# Density across crystals of space group P6_3/mmc: looking for a match

Using N12 in VASP, I compute the density of one candidate after another among 9 crystals of space group P6_3/mmc until one is at 21.44 g/cm³ to within 0.20 g/cm³. Known beforehand for all candidates: the mean atomic mass, as follows.

```
candidate,mean atomic mass (u)
BaPdS3,67.99
SrO,51.81
Pt,195.08
Ge,72.63
InAuO2,85.95
LuAuO2,100.98
BaPdO3,58.35
BaPdSe3,96.13
ScAuO2,68.48
```

From what I have seen before for crystals of space group P6_3/mmc, the mean atomic mass and the density tend to rise together. I pick candidates on that basis. Candidate 1 is LuAuO2. Result: 10.80 g/cm³. The result is below the target, so I picked Pt, with a higher mean atomic mass of 195.08 u. Result: 21.30 g/cm³. That matches 21.44 g/cm³ within tolerance, so I have my crystal.